Share of La replaced by Sc as a route to a target lattice parameter c in LaS (rock salt)

At what share of La replaced by Sc does the lattice parameter c of LaS (rock salt) reach 5.5455 Å within 0.0300 Å? Runs with SevenNet-l3i5 in SevenNet settle this. Calculations are available only at 0, 33.3, 66.7 and 100 %, so the answer must be chosen from these settings.

At 100 %, the starting point, the result is 5.2235 Å. The value from the first run, made at a limiting setting, falls below the target. The search therefore continues on the only side left, where 33.3 % gives 5.7299 Å.

A linear estimate places the target at about 58 %. At 66.7 %, the nearest available setting, the result is 5.5664 Å. The result is within the tolerance, which ends the search after three runs.